**Strain along [001] under uniaxial stress at which GaCo (CsCl type) attains the wanted density of states near the Fermi level**

The strain along [001] under uniaxial stress at which the density of states near the Fermi level of GaCo (CsCl type) reaches 0.54 states/eV per atom within 0.01 states/eV per atom is sought. It is determined by LDA calculations with SIESTA. Runs are restricted to 0, +1.2, +2.4 and +3.6 %, and no other settings can be used.

The calculation at +2.4 % yields 0.58 states/eV per atom.

This is too high, and the direction is not yet known, so a second run is made at 0 %. It gives 0.70 states/eV per atom.

A linear estimate from the last two runs puts the target near +3.2 %. At +3.6 %, the closest setting available, 0.54 states/eV per atom is obtained.

With this, 0.54 states/eV per atom is matched within the tolerance after three runs, and the search is closed.